Formation energy search among crystals of space group P-6m2

Which of 12 crystals of space group P-6m2 has a formation energy of −1.668 eV/atom within 0.100 eV/atom? Candidates calculated in turn with r2SCAN using VASP. From earlier calculations, mean nearest-neighbour distance is already available for each candidate:

\begin{tabular}{lr}
\hline
candidate & mean nearest-neighbour distance (Å) \\
\hline
ScAlIn2O6 & 2.0036 \\
InCoSn2 & 2.6393 \\
BaAlSi & 2.8556 \\
Y4As2O3 & 2.4476 \\
La2Zn6Si3Pb & 2.6925 \\
In2CdSiO6 & 1.9369 \\
Al6CuIr & 2.4876 \\
NbW2CN2 & 2.1929 \\
InCo4Bi & 2.4649 \\
ZrHf2NbN4 & 2.2351 \\
CuAgBi2O4 & 2.0486 \\
Ag3Pd3Sn2 & 2.8622 \\
\hline
\end{tabular}

Guide for the search: in earlier results for crystals of space group P-6m2, formation energy mostly rises with mean nearest-neighbour distance, a larger mean nearest-neighbour distance going with a higher formation energy.

The first candidate, InCoSn2, gives 0.118 eV/atom.

Too high, so the search moves to a smaller mean nearest-neighbour distance. CuAgBi2O4, with 2.0486 Å, gives −0.855 eV/atom.

Above target. The next candidate, In2CdSiO6, has a smaller mean nearest-neighbour distance of 1.9369 Å and returns −1.731 eV/atom.

In2CdSiO6: −1.731 eV/atom. Meets −1.668 eV/atom. Done after three runs.